This search goes through 11 crystals of four elements, one at a time, until one shows a volume per atom of 10.07 Å³ within 0.80 Å³. Method: PBE in VASP 6.6.1. The table gives the mean atomic mass of each candidate, known in advance.

```json
[
  {"candidate": "CrFeAs2P6", "structure": "C2/c", "mean atomic mass (u)": 44.4},
  {"candidate": "Ho6Mn6Al16Co", "structure": "Fm-3m", "mean atomic mass (u)": 62.4},
  {"candidate": "B8BiSb3As4", "structure": "I-4m2", "mean atomic mass (u)": 60.0},
  {"candidate": "SrNbAl2O6", "structure": "R32", "mean atomic mass (u)": 33.0},
  {"candidate": "ZnPb2Te2S", "structure": "P3m1", "mean atomic mass (u)": 127.8},
  {"candidate": "Mg2ZnHgO4", "structure": "Imm2", "mean atomic mass (u)": 47.3},
  {"candidate": "Dy2FeSbAs", "structure": "Cmcm", "mean atomic mass (u)": 115.5},
  {"candidate": "Lu2NiPdGe2", "structure": "Pmmn", "mean atomic mass (u)": 110.1},
  {"candidate": "Ni3PtSi2Ge2", "structure": "P4mm", "mean atomic mass (u)": 71.6},
  {"candidate": "AlInBiAs", "structure": "P3m1", "mean atomic mass (u)": 106.4},
  {"candidate": "NbV2Co4B7", "structure": "Cmcm", "mean atomic mass (u)": 36.2}
]
```

In crystals of four elements, mean atomic mass is a useful guide, since earlier results mostly pair a higher mean atomic mass with a larger volume per atom. Lu2NiPdGe2 is calculated first and gives 17.89 Å³. The value lies above the target. A lower mean atomic mass is called for, and Ni3PtSi2Ge2, at 71.6 u, gives 13.40 Å³. A linear estimate from the last two results points to a mean atomic mass near 43.0 u. The closest remaining candidate is CrFeAs2P6, at 44.4 u, which gives 16.21 Å³. For CrFeAs2P6 the value moved away from the target, against the rule of thumb. The mean atomic mass alone does not decide, and the search continues. Since the value is too high, SrNbAl2O6 is tried next for its lower mean atomic mass of 33.0 u. It gives 10.51 Å³. The search ends here, with this crystal as the answer.